**The surface energy of films that contain indium and the search for a given value**

The question was which of 9 films that contain indium has a surface energy of 1.72 J/m², within 0.04 J/m². The surface energy had to be calculated with PET-MAD-S 1.6 in UPET for one candidate at a time. From earlier calculations, the mean nearest-neighbour distance of every candidate is already known. The values are as follows.

```
candidate          crystal structure    film  mean nearest-neighbour distance (Å)
AlGa3In2N6(10-10)               P31m   4.9 Å                                1.905
AlGaInN3(010)                     Cm   4.9 Å                                1.886
GaIn2SbP2(11-20)                P3m1   4.3 Å                                2.459
AlIn2AsP2(11-20)                P3m1   8.3 Å                                2.452
In4CuAg(100)                    I422  13.5 Å                                2.758
Al2InP3(100)                    Imm2   7.9 Å                                2.368
AlIn4P5(11-20)                   R3m   6.1 Å                                2.469
ScInN2(001)                 I4_1/amd   4.5 Å                                2.202
ZrInCN(110)                   P4/mmm   9.3 Å                                2.205
```

The search was guided by a trend seen in earlier results for films that contain indium, namely that a larger mean nearest-neighbour distance mostly comes with a lower surface energy. The first candidate was AlIn2AsP2(11-20), for which the surface energy came out as 0.66 J/m². Since this falls short of the target, I turned to a crystal with a smaller mean nearest-neighbour distance, namely AlGaInN3(010) (1.886 Å), and obtained 1.90 J/m². From a linear estimate through the last two results, a mean nearest-neighbour distance of about 1.968 Å would be needed. The nearest candidate left was AlGa3In2N6(10-10), at 1.905 Å, giving 1.71 J/m². This crystal is therefore the one sought, found after three runs.